The question is at which pressure the density of GaInP2 (Cm) reaches 4.39 g/cm³, within 0.01 g/cm³. It is answered by calculations with PBE+D3 in SIESTA. At settings other than 0, 0.5, 1, 1.5 and 2 GPa, no runs could be done.

Starting at 0 GPa, one obtains 4.36 g/cm³. It is known that pressure raises the density. With the current value too low, the search therefore moves to 0.5 GPa, where the result is 4.39 g/cm³. With this value the tolerance is met, and the search is complete.